**Which of the crystals of two elements has the wanted maximum zone-centre phonon frequency without LO shift**

Here the target is a maximum zone-centre phonon frequency without LO shift of 421.02 cm⁻¹, within 10.00 cm⁻¹. There are 12 crystals of two elements to choose from. We work through them one at a time with PET-OMAD-S in UPET. Below is the volume per atom for each candidate. These values come from earlier calculations.

| candidate | structure | volume per atom (Å³) |
|---|---|---|
| CdF2 | fluorite | 13.052 |
| Hg3Sn | C2/m | 24.695 |
| YGe | Cmcm | 22.034 |
| HgTe | P3_221 | 29.868 |
| Si9Sn | I-4 | 21.176 |
| GeO2 | P3_121 | 13.605 |
| Cd3Pd | Cu3Au type | 18.049 |
| Sr2Hg | I4/mmm | 37.085 |
| CdS | P6_3mc | 24.748 |
| MgAg | CsCl type | 17.650 |
| SnBr2 | rutile | 35.355 |
| PtSi | Pnma | 14.869 |

Among crystals of two elements, a larger volume per atom mostly goes with a lower maximum zone-centre phonon frequency without LO shift. We use this to choose the next candidate.

Our first choice is Sr2Hg. The calculation gives 115.31 cm⁻¹. Too low. The next candidate should have a smaller volume per atom. We take CdS (24.748 Å³), which gives 291.99 cm⁻¹. A straight line through the last two results puts the target at a volume per atom of about 15.738 Å³. Of the candidates left, PtSi comes nearest, at 14.869 Å³, and it gave 415.21 cm⁻¹. The search ends here. This crystal is the one.